Adjusting the strain along [001] under uniaxial stress until CoIrRu (Imm2) has the wanted volume per atom

The question is at which strain along [001] under uniaxial stress the volume per atom of CoIrRu (Imm2) reaches 12.953 Å³, within 0.008 Å³. I answer it with PBE calculations in GPAW. The available runs cover -2.4, -1.6, -0.8 and 0 %, with nothing in between.

I start at 0 % and get 13.011 Å³. The value so far is too high. Since stretching a crystal usually gives it more volume, I move to -1.6 %, which gives 12.902 Å³. Going by a straight line through the last two points, the target lies at about -0.85 %. So I take -0.8 %, the nearest setting, which gives 12.956 Å³. This meets the target 12.953 Å³ within the tolerance, so no further runs are needed.